Which of 10 crystals of space group R-3m had a mean nearest-neighbour distance of 2.510 Å, within 0.030 Å? To find out, we calculated the mean nearest-neighbour distance of one candidate at a time, using PBEsol in VASP 6.6.1.

To guide the search, we used the mean atomic mass, which was already known for all candidates. The table below gives it.

```
candidate,mean atomic mass (u)
Li3In2,50.1
SrMgTe2,91.8
InTlS2,95.8
YZrN2,52.0
NbWSi2,83.2
Li2MgMnPd4,64.9
HfTiC2,62.6
Ti4FeCuIr2,86.9
CdHg4Te4Se,150.4
Al2NiCu5,53.8
```

From earlier results we knew that, for crystals of space group R-3m, the mean nearest-neighbour distance mostly rose with the mean atomic mass. So when we needed a larger mean nearest-neighbour distance, we looked at candidates with a higher mean atomic mass.

We began with HfTiC2 and obtained a mean nearest-neighbour distance of 2.211 Å. Since the value was too low, the next candidate needed a higher mean atomic mass. We took InTlS2 (95.8 u), which gave 2.769 Å. From a linear estimate through the last two points, the target lay near a mean atomic mass of 80.4 u. The nearest candidate left was NbWSi2, with 83.2 u. Its result was 2.503 Å. The value lay within the tolerance, so this crystal was the one, and the search was complete after three runs.